The task is to pick out, from 14 crystals of space group Cm, one with a band gap of 4.53 eV within 0.20 eV. The candidates are calculated singly with HSEsol in VASP 6.6.1. For the geometry, we relied on structures relaxed earlier with r2SCAN. Here is the mean atomic mass of each candidate, which we already know:

```
candidate,mean atomic mass (u)
Sc2HfGeO7,41.18
MnH4BrClO2,22.92
HfIn2SiO7,49.84
ZrHfTi2O8,41.12
AlGa2In3As6,80.03
Ge2BiSbTe5,123.78
Mg6Te4SeS,63.94
Cd7Te5SeS,109.71
B6AsP5,24.55
Y3Sc2In3N8,50.82
ZrHfGe2O8,45.25
BaSrTi2O6,41.67
YSc2GaN4,38.07
AlGa2In3P6,58.06
```

Among crystals of space group Cm, a higher mean atomic mass has mostly gone with a smaller band gap in earlier results, so that is our guide here.

First up is B6AsP5, with a band gap of 1.84 eV.

Since we fell short, the next candidate is MnH4BrClO2, whose mean atomic mass is lower at 22.92 u. It comes out at 4.55 eV.

With that, we have found the crystal we wanted, and no further candidates need checking.